Target: a band gap of 1.326 eV for KMoS2 (P-1), within 0.006 eV. The setting to vary is the strain along [100] under uniaxial stress. All runs use HSE03 in VASP. The structures used here come from an earlier relaxation with PBEsol. The search is limited to -2, -1, 0, +1 and +2 %. Runs cannot be made at any other setting.

The opening run uses +2 %. It yields 1.221 eV.

The first run used the setting at one end of the range. Its value was too low. Only settings on one side remain. The next run uses +1 %. It gives 1.256 eV.

A straight line through the last two runs reaches the target at about -1.0 %. The nearest available setting is -1 %. It gives 1.322 eV.

The result meets the target of 1.326 eV within the tolerance. The search stops after three runs.